Among 15 crystals of space group Cmmm, we look for a formation energy of −2.851 eV/atom within 0.100 eV/atom. Candidates are run one after another, with MACE-MPA-0 in MACE 0.3.16.

Earlier calculations provide the following values of mean nearest-neighbour distance for the candidates.

| candidate | mean nearest-neighbour distance (Å) |
|---|---|
| HfSi3O8 | 1.823 |
| TiNb3O8 | 2.014 |
| LaTaO4 | 2.064 |
| Ti3NbN4 | 2.120 |
| SrLi2TaNbO7 | 2.056 |
| Mn3Cd2Re3Ge4 | 2.591 |
| NbW5 | 2.746 |
| TiNbAl2 | 2.785 |
| TaNb3S8 | 2.431 |
| TiAl8Ir3 | 2.568 |
| NbRe | 2.734 |
| YNbO4 | 2.050 |
| TiGe3O8 | 1.911 |
| ScSbO4 | 2.020 |
| Hf3VN4 | 2.227 |

We use a trend from earlier results for crystals of space group Cmmm: where the mean nearest-neighbour distance is larger, the formation energy is mostly higher. We start with NbRe, which gives −0.143 eV/atom. Above target. TiNb3O8 has a smaller mean nearest-neighbour distance, 2.014 Å, and gives −2.747 eV/atom. The value is above the target. We move to a smaller mean nearest-neighbour distance and try TiGe3O8 (1.911 Å), which gives −2.115 eV/atom. TiGe3O8 goes the wrong way, against the rule of thumb. The mean nearest-neighbour distance alone does not decide the result. Since the result is too high, the next candidate has a smaller mean nearest-neighbour distance: HfSi3O8, at 1.823 Å, giving −2.888 eV/atom. This is the crystal we wanted. We stop here.